Calculations with PBE+D3(BJ) in GPAW 26.7.0 were used to find the biaxial strain in the (0001) plane that brings the mean nearest-neighbour distance of ZrS2 (CdI2 type) to 2.548 Å within 0.001 Å. Calculations are available only at -2.4, -1.6, -0.8 and 0 %.

The search starts at 0 %, with a result of 2.554 Å. The result is too high. The side of the next step is fixed by the fact that stretching a crystal usually moves its atoms apart, and the run at -0.8 % gave 2.548 Å. This is within the tolerance, and the search ends after two runs.